At which biaxial strain in the (0001) plane does the density of InCuO2 (P3m1) reach 6.069 g/cm³, within 0.007 g/cm³? Calculations with MACE-MPA-0 in MACE answer this. We can run at -2.25, -1.5, -0.75 and 0 % and at no other setting.

Starting at 0 %, we obtain 6.022 g/cm³. The value so far is too low. Since stretching a crystal usually lowers its density, the next setting is -0.75 %, which gives 6.066 g/cm³. The result is within tolerance, which ends the search after two runs.